The question was what pressure brings the Young's modulus of Ca (fcc) to 23.9 GPa, give or take 0.6 GPa. I searched for the answer with PET-OMAD-S in UPET 0.3.1. Of all the settings, only 0, 1.5, 3 and 6 GPa are open to me for runs.

At 0 GPa, the first result was 21.6 GPa. The value from my first run was too low, and that run had used the last setting available in that direction. That left one side only, so I tried 1.5 GPa and got 24.1 GPa. So 1.5 GPa is the answer, with 24.1 GPa. I needed two runs to get there.